The biaxial strain in the (001) plane at which the minimum direct gap of Sc4InN5 (Immm) attains 0.86 eV, to within 0.01 eV, is to be determined. For this purpose, calculations are carried out with PBEsol using VASP. The settings open to calculation are restricted to -1.5, 0, +1.5 and +3 %.

A value of 0.72 eV results from the first run, at 0 %.

Because the value is too low and the direction of the required change is not yet known, a second calculation is performed at +3 %. The result is 0.86 eV.

The tolerance is thereby met, and no further runs are needed.